### Adjustment of the mean nearest-neighbour distance of InFeCo2 (Heusler) by biaxial strain in the (001) plane

The question addressed here is what biaxial strain in the (001) plane gives InFeCo2 (Heusler) a mean nearest-neighbour distance of 2.5951 Å, within 0.0010 Å. It is answered by a sequence of PET-OMat-S calculations in UPET 0.3.1. Calculations are available only at the following settings: -1.5, 0, +1.5 and +3 %.

Starting at 0 %, the value obtained is 2.5861 Å. So far the result is too low. It is known that stretching a crystal usually moves its atoms apart. The search therefore moves to +1.5 %, which yields 2.5954 Å. The deviation from the target is within the tolerance, and the search stops here. By interpolation between the results, the setting for exactly 2.5951 Å is estimated at about +1.45 %.